We look for the volume per atom that gives KF (rock salt) a pressure of 0.8 GPa, within 0.1 GPa. Each run is a revPBE calculation in VASP 6.6.1. Pick the setting from this list: 18.703, 19.074, 19.109, 20.574, 21.002, 21.431 and 21.86 Å³. Other values cannot be run.

The search starts at 21.002 Å³, with a result of 0.5 GPa. With 19.074 Å³ we get 3.6 GPa. We chose this setting because the last value was too low and a smaller volume means a higher pressure. The results at 19.074 Å³ and 21.002 Å³ bracket the target. Next we run at 20.574 Å³, between the two. It gives 1.0 GPa. We stop here. The target of 0.8 GPa lies between the values from 20.574 Å³ and 21.002 Å³, and no setting lies between them. Both values are outside the tolerance. 20.574 Å³ comes closest with 1.0 GPa. Interpolation gives an estimate of about 20.745 Å³.

The following table gives each run from the steps above, in the order they were made.

| volume per atom (Å³) | pressure (GPa) |
|---|---|
| 21.002 | 0.5 |
| 19.074 | 3.6 |
| 20.574 | 1.0 |